Aim of these runs: find the thickness of a film with (100) faces at which the minimum direct gap of SiO2 (rutile) comes to 4.548 eV within 0.003 eV. Method: PBE, program: VASP. My calculations are restricted to 6.3, 10.6, 14.8 and 19 Å, so the answer has to come from those runs.

The first setting I try is 10.6 Å. Result: 4.553 eV. Too high. With a single run I cannot tell the direction, so I make a second run at 6.3 Å, which gives 4.560 eV. Wrong direction. Next run at 14.8 Å, on the other side: 4.546 eV. That is inside the tolerance, and I need no further runs.